Finding the strain along [001] under uniaxial stress that gives Mg2C (antifluorite) a chosen maximum zone-centre phonon frequency without LO shift

Our task is to find the strain along [001] under uniaxial stress for which the maximum zone-centre phonon frequency without LO shift of Mg2C (antifluorite) comes to 433.2 cm⁻¹, allowing a deviation of 1.0 cm⁻¹. The calculations are done with PBEsol in Quantum ESPRESSO. The available settings are -3.6, -2.4, -1.2 and 0 %. Any answer therefore has to be one of these values.

A first run at −1.2 % returns 414.8 cm⁻¹. The value is too low so far. Since one result says nothing about the direction, we try a second setting, −2.4 %, and obtain 423.8 cm⁻¹. A straight line through the last two runs reaches the target at about −3.7 %. The nearest available setting is −3.6 %, which gives 432.9 cm⁻¹. That is close enough to the target of 433.2 cm⁻¹, and no further runs were needed. In total the search took three runs.